# Finding the pressure that gives InTlSeS (P4/mmm) a chosen lattice parameter a

Here the lattice parameter a of InTlSeS (P4/mmm) should come out at 4.152 Å, within 0.003 Å. The unknown is the pressure. We search for it with PBE runs in GPAW 26.7.0. Runs are only possible at 0, 0.5, 1 and 2 GPa.

At 0 GPa, the starting point, the value is 4.167 Å.

The result so far is too high. Physics gives a guide here: pressure usually shortens the lattice parameters. Following it, we choose 1 GPa and obtain 4.138 Å.

Fit a straight line to the last two points. It meets the target at about 0.52 GPa. So the next run is at 0.5 GPa, the nearest setting, and gives 4.153 Å.

This is within the tolerance, so the search ends.

For reference, the runs are set out below in the order in which they were done.

| pressure (GPa) | a (Å) |
|---|---|
| 0 | 4.167 |
| 1 | 4.138 |
| 0.5 | 4.153 |